Calculations at the r2SCAN level in GPAW are used here to find at which pressure the volume per atom of HfMoN2 (P-6m2) equals 10.61 Å³, within 0.02 Å³. At present, the calculations can be carried out at 0, 5, 10 and 15 GPa only.

The first run, at 0 GPa, gives 10.94 Å³. The value so far is too high. Because pressure lowers the volume per atom, the next run uses 10 GPa, which gives 10.61 Å³. Being within the tolerance, this result concludes the search.